For GaAs (zinc blende), the share of As replaced by N is sought at which the mean nearest-neighbour distance comes to 2.194 Å, within 0.030 Å. Each run is a calculation with PET-OMAD-S in UPET. The set of settings at which calculations were possible is limited to 0, 25, 50, 75 and 100 %.

The search begins at 50 %, where the value obtained is 2.132 Å. As the value is too low and the direction of change is not yet known, a further calculation is performed at 0 %. It gives 2.453 Å. The target falls between the values found at 0 % and 50 %. An intermediate setting, 25 %, is chosen next and gives 2.197 Å. With this result inside the tolerance, the search is complete after three runs.

For reference, the table below lists every run discussed so far, arranged in the order of execution.

```
share replaced (%)  mean nearest-neighbour distance (Å)
50                                                2.132
0                                                 2.453
25                                                2.197
```